Here the share of Al replaced by In is varied until the calculated band gap of Al4GaSb5 (Imm2) lies within 0.06 eV of 1.22 eV. All runs use r2SCAN in VASP. Calculations are limited to a fixed set of settings, namely 0, 25, 50, 75 and 100 %.

At 75 %, the starting point, the result is 0.36 eV. Because the result is too low and one run cannot tell which way to go, 100 % is tried as a second setting, giving 0.00 eV.

The linear estimate from the last two runs is about 15 %. Taking the nearest available setting, 25 %, the calculation gives 1.05 eV. The direction of the last step was right but its size was too small, so 0 % is tried next and gives 1.25 eV. With this, the target of 1.22 eV is met within the tolerance, and no further runs are needed.